# The strain along [0001] under uniaxial stress at which SiC (P3m1) reaches a target volume per atom

The task is to set the strain along [0001] under uniaxial stress so that the volume per atom of SiC (P3m1) is 10.53 Å³, give or take 0.01 Å³. We use EDIP calculations in LAMMPS 22 Jul 2025. Only the following settings are possible for the runs: 0, +1, +2 and +3 %.

The first run is at +3 %. It gives 10.57 Å³. It is known that stretching a crystal usually gives it more volume. The current value is too high, so the next setting was +1 %. This run gave 10.44 Å³. A linear estimate from the last two runs gives about +2.4 %. The closest setting we have is +2 %. The run there gives 10.50 Å³. +2 % and +3 % are neighbouring settings. Their results enclose the target of 10.53 Å³. Still, both miss the tolerance. The nearer result is for +2 %, at 10.50 Å³. A straight line between them meets the target at about +2.4 %.